# Crystals that contain aluminium selected by their formation energy

One by one, 13 crystals that contain aluminium are calculated with SevenNet-l3i5 in SevenNet 0.13.0, with the goal of finding a formation energy of −0.445 eV/atom within 0.100 eV/atom. Earlier calculations provide the volume per atom for all of the candidates, summarised in the table that follows.

\begin{tabular}{lrr}
\hline
candidate & structure & volume per atom (Å³) \\
\hline
Zr6AlSb & C2/m & 21.983 \\
GaAlN2 & Cm & 11.172 \\
Cr2Al & I4/mmm & 12.607 \\
CaTiAl2O6 & I-42m & 9.743 \\
AlGaIn3Sb5 & Cm & 33.790 \\
Sc2TiAlO6 & P4/mmm & 10.574 \\
AlGa3O6 & R32 & 9.720 \\
Lu2YAl3O9 & Cmmm & 10.058 \\
AlGa2As2P & Cm & 22.619 \\
YAlSi & Cmcm & 19.711 \\
AlGaIn2O6 & P-6m2 & 11.627 \\
Al2Ga & C2/m & 17.210 \\
Nb3Al3N8 & Pm & 13.693 \\
\hline
\end{tabular}

Earlier results give a useful pointer here: among crystals that contain aluminium, those with a larger volume per atom tend, in most cases, to have a higher formation energy as well.

The first candidate is YAlSi, and its formation energy comes out as −0.645 eV/atom.

This is too low, so a crystal with a larger volume per atom is chosen next: Zr6AlSb, with a volume per atom of 21.983 Å³. It gives −0.350 eV/atom.

This crystal is therefore the one being looked for, and the search stops.